Take GaBS2 (P-6m2). Which biaxial strain in the (0001) plane gives it an in-plane stress of −6.42 GPa, to within 0.60 GPa? We'll find out by running LDA in CP2K. We can't pick any setting we like. We can run at -2.4, -1.2, +1.2 and +2.4 %, and only there.

We start at +1.2 %. That gives 2.72 GPa.

Right now we are too high. Here is the physics: more stretching needs more tensile stress. That points to −2.4 %. The result is −6.37 GPa. Close enough to −6.42 GPa. We can stop.